The mean nearest-neighbour distance of HfTiPb2O6 (P4/mmm) as a function of pressure

At which pressure does the mean nearest-neighbour distance of HfTiPb2O6 (P4/mmm) reach 2.120 Å, within 0.002 Å? This is answered here by calculations with PBEsol in GPAW 26.7.0. For reference, the available settings are 0, 3, 6 and 9 GPa, and no others.

Starting at 0 GPa, the calculation gives 2.140 Å. So far the result is too high, and pressure usually brings the atoms closer together. The search therefore continues with 6 GPa, and the value becomes 2.119 Å. With this, the target of 2.120 Å is reached within the tolerance, and no further runs are needed.